At which biaxial strain in the (11-20) plane does the strain normal to the plane of SiC (wurtzite) come to 0.57 %, within 0.05 %? Calculations with PBEsol in Quantum ESPRESSO are used to answer this. Calculations are available only at the following settings: -1.6, -0.8, +0.8 and +1.6 %.

The search starts at +0.8 %, with a result of -0.25 %.
It is known that a crystal that is stretched in a plane usually gets thinner across it. As the value was too low, the search moved to -0.8 %, and the result was 0.28 %.
A straight line through the last two runs reaches the target at about -1.68 %. The nearest available setting is -1.6 %, which gives 0.60 %.
The result agrees with the target of 0.57 % within the tolerance, so no further runs were made.

The table below lists all runs described above, in the order in which they were made.

```
strain (%)  normal strain (%)
0.8                     -0.25
-0.8                     0.28
-1.6                     0.60
```